## Search for the biaxial strain in the (001) plane at which ZrHfTi2Si8 (Amm2) reaches a set in-plane stress

Using the unnamed code with PBEsol, I determine at which biaxial strain in the (001) plane the in-plane stress of ZrHfTi2Si8 (Amm2) is -6.78 GPa, to within 0.60 GPa. The set of settings I can compute is fixed to -2, -1, +1 and +2 %, and no other setting can be checked.

At +1 %, the first calculation yields 3.19 GPa.
The result so far is too high. Since more stretching needs more tensile stress, I move to -1 %, which gives -3.39 GPa.
A straight line through the last two runs reaches the target at about -2.0 %. The nearest available setting is -2 %, which gives -6.92 GPa.
With this the target is met, and I close the search after three runs.

All runs described so far are summarized below in the order in which I carried them out.

\begin{tabular}{lr}
\hline
strain (\%) & in-plane stress (GPa) \\
\hline
1 & 3.19 \\
-1 & -3.39 \\
-2 & -6.92 \\
\hline
\end{tabular}